**Finding the strain along [11-20] under uniaxial stress that sets the density of AlBiO3 (R3m)**

At which strain along [11-20] under uniaxial stress does the density of AlBiO3 (R3m) reach 8.235 g/cm³, within 0.004 g/cm³? Calculations with PBE in Quantum ESPRESSO answer this. Only the values -0.75, 0, +0.75 and +1.5 % can be sampled in the calculations.

We start at 0 %. The result is 8.213 g/cm³. The value is too low at this point. We moved to −0.75 %, since stretching a crystal usually lowers its density. The new value is 8.233 g/cm³. This meets the target of 8.235 g/cm³ within the tolerance. The search ends.